# Matching a target minimum direct gap among crystals of space group Cm

Using r2SCAN in VASP, we calculate the minimum direct gap of 9 crystals of space group Cm one after another until one reaches 2.75 eV within 0.10 eV. The calculations start from structures relaxed with PBEsol. For every candidate, the mean atomic mass is already known and appears in the following table.

| candidate | mean atomic mass (u) |
|---|---|
| BaSrTi2O6 | 41.67 |
| ScAlO3 | 23.99 |
| Ga4AsP3 | 55.84 |
| ZrHfW2N4O4 | 63.12 |
| Sc2InBN4 | 33.95 |
| AlGaO3 | 28.94 |
| Al2GaPN2 | 30.45 |
| Ge3PbSe4 | 92.62 |
| Zn2CdHgS4 | 71.50 |

For crystals of space group Cm, earlier results link a higher mean atomic mass to a smaller minimum direct gap in most cases, which directs the search.

Starting with Zn2CdHgS4, we find a minimum direct gap of 1.36 eV. The value falls short of the target, and we choose Ga4AsP3, whose mean atomic mass is lower at 55.84 u. It gives 1.79 eV. Since the result is too low, the next candidate has a lower mean atomic mass. For BaSrTi2O6 (41.67 u), we obtain 2.77 eV. We reach the target with BaSrTi2O6, at 2.77 eV, after three runs in total.